Setting the density of TaNO (C2/m) by strain along [100] under uniaxial stress

This search uses PBEsol in VASP to find out at which strain along [100] under uniaxial stress the density of TaNO (C2/m) comes to 8.64 g/cm³, within 0.01 g/cm³. For this, the options are -1.6, -0.8, 0, +0.8 and +1.6 %, with nothing outside that list.

The search opens with a run at 0 %. The result is 8.70 g/cm³. So far the result is too high, and stretching a crystal usually lowers its density. That points to +0.8 %, and the run there gives 8.67 g/cm³. The last two runs, joined by a straight line, suggest about +1.60 %. At +1.6 %, the nearest setting on offer, the result is 8.64 g/cm³. This result is within tolerance, and the search is done.